The aim is to find the share of Hg replaced by Mg at which ZnHgS2 (R3m) has a density of 4.6 g/cm³, within 0.2 g/cm³. Each run is an r2SCAN calculation in VASP. The available settings are 0, 25, 50, 75 and 100 %, and runs at any other setting are not possible.

At 100 %, the result is 3.0 g/cm³.

Too low at the extreme setting, so the next run moves inward. At 75 % the result is 3.8 g/cm³.

A linear estimate from the last two runs puts the target near 50 %. The next run is at 50 %, the closest setting available, and gives 4.6 g/cm³.

That meets the target of 4.6 g/cm³. Search complete.